The question here concerns LaIr3 (R-3m): for what pressure is its lattice parameter c equal to 26.2923 Å, within 0.0300 Å? I address it with vdW-DF-cx, as implemented in SIESTA. Calculations are available only at the following settings: 0, 4, 8, 12 and 16 GPa.

The run at 12 GPa, with which I began, gives 26.0245 Å.

The search has so far produced a value that is too low. As pressure usually shortens the lattice parameters, the setting to try next is 4 GPa. Its result is 26.2869 Å. That is close enough to 26.2923 Å, and the search is complete.